Among 10 crystals that contain lithium, a crystal is sought whose band gap is 1.36 eV, within 0.20 eV. Each candidate is calculated in turn with BLYP, using SIESTA.

The table below lists the mean nearest-neighbour distance for each candidate, taken from earlier calculations.

```
candidate          mean nearest-neighbour distance (Å)
LiScO2 (I4_1/amd)                                2.130
Li3VO4 (Pmn2_1)                                  1.841
LiMg (CsCl type)                                 2.984
LiNbO3 (R3c)                                     1.948
Li2AgBr3 (C2/m)                                  2.827
Li2Mg (Cmcm)                                     2.947
NaLiTaNbO6 (C2)                                  2.022
Li2AgCl3 (C2/m)                                  2.644
LiTaO3 (P4/mbm)                                  2.082
Li3Ag (Fm-3m)                                    2.801
```

For crystals that contain lithium, previous results indicate that the band gap is mostly smaller where the mean nearest-neighbour distance is larger. Candidates are chosen accordingly.

For the first candidate, NaLiTaNbO6, the band gap is found to be 3.65 eV. This is too high, so a crystal with a larger mean nearest-neighbour distance is taken next: Li2AgCl3, whose mean nearest-neighbour distance is 2.644 Å. It gives 3.08 eV. Since the result is too high, LiMg is chosen next for its larger mean nearest-neighbour distance of 2.984 Å. The result is 0.00 eV. By a linear estimate from the last two results, the target corresponds to a mean nearest-neighbour distance of about 2.834 Å. The nearest remaining candidate is Li2AgBr3, at 2.827 Å. It gives 2.64 eV. A linear estimate places the target at a mean nearest-neighbour distance of about 2.903 Å. Among the remaining candidates, Li2Mg is nearest with 2.947 Å, and its result is 0.00 eV. The search ends here without a match. On the results so far and the rule guiding the search, the sought crystal should have a mean nearest-neighbour distance between 2.827 Å and 2.947 Å, but none of the untried candidates falls in that range. The nearest result was that of Li2AgBr3, at 2.64 eV.